From 9 crystals of 5 elements, a crystal with a mean nearest-neighbour distance of 2.5161 Å, within 0.0200 Å, is to be found. Candidates are calculated singly with r2SCAN in GPAW. Known values of the mean atomic mass for all candidates are as follows.

```
candidate      structure  mean atomic mass (u)
NaIn2CuTe2Se2         C2                 91.16
Y2Re4SiGeC2         Amm2                104.74
BaNaTiNbO6         F-43m                 39.71
AlInCuAuTe4          I-4                114.09
LaYTaNbO8             P2                 52.47
AlGa2In2SbAs4         Cm                 81.75
CuAgHgGeSe4         Ama2                 95.06
Sn6Pb2Te2Se5S         Pm                113.05
ZnCu2SnSe3S           P1                 72.52
```

Among crystals of 5 elements, a higher mean atomic mass has mostly been found together with a larger mean nearest-neighbour distance in earlier calculations, and the search is guided accordingly. The first candidate is Sn6Pb2Te2Se5S, with a mean nearest-neighbour distance of 2.7569 Å. This is too high, so a crystal with a lower mean atomic mass is taken next: NaIn2CuTe2Se2, with 91.16 u. It gives 2.5838 Å. A linear estimate from the last two results places the target near a mean atomic mass of 82.60 u. The closest remaining candidate, AlGa2In2SbAs4 at 81.75 u, yields 2.5091 Å. With three runs made in total, this crystal is identified as the one sought.